Matching a required formation energy within a set of crystals of space group I-42m

Let us find, among 12 crystals of space group I-42m, one whose formation energy is -0.4693 eV/atom within 0.1000 eV/atom. We calculate the candidates one by one with r2SCAN in VASP 6.6.1. From earlier calculations we already know the mean nearest-neighbour distance of every candidate:

| candidate | mean nearest-neighbour distance (Å) |
|---|---|
| NaLaTi2O6 | 2.0631 |
| CaZr2PbO6 | 2.1858 |
| Zr4HF3 | 2.0442 |
| ZnCu2SiTe4 | 2.5704 |
| BaZr2PbO6 | 2.2296 |
| SrLaZr2O6 | 2.2028 |
| BeAg2PbS4 | 2.2834 |
| CdAu2GeTe4 | 2.6969 |
| Cu2HgI4 | 2.6474 |
| BaSrZr2O6 | 2.2244 |
| Au2HgSiTe4 | 2.6439 |
| SrZr2PbO6 | 2.2037 |

This trend holds for crystals of space group I-42m in earlier results: a larger mean nearest-neighbour distance mostly comes with a higher formation energy. It helps us decide which candidate to try.

1. Starting with SrZr2PbO6, we get -3.1917 eV/atom.
2. This is too low, so a crystal with a larger mean nearest-neighbour distance is chosen next: Au2HgSiTe4, with a mean nearest-neighbour distance of 2.6439 Å. It gives -0.0740 eV/atom.
3. The last two results define a straight line that meets the target at a mean nearest-neighbour distance of around 2.5881 Å. The nearest remaining crystal is ZnCu2SiTe4 (2.5704 Å), which gives -0.2342 eV/atom.
4. That's above the target. Next is BeAg2PbS4, whose mean nearest-neighbour distance is smaller at 2.2834 Å, and it gives -0.3988 eV/atom.

This crystal fits the target, and the search is done.